Which pressure yields a mean nearest-neighbour distance of 3.035 Å (within 0.006 Å) for BaMnSb2 (I4/mmm)? We answer with r2SCAN calculations in VASP. Runs are possible at 0, 2, 4 and 8 GPa, and at no other setting.

We start at 0 GPa and obtain 3.070 Å. We know that pressure usually brings the atoms closer together. With the current value too high, this points to 2 GPa, which yields 3.034 Å. With this run the target 3.035 Å is met within the tolerance. The search is complete after two runs. Interpolation between the runs puts exactly 3.035 Å at about 1.94 GPa.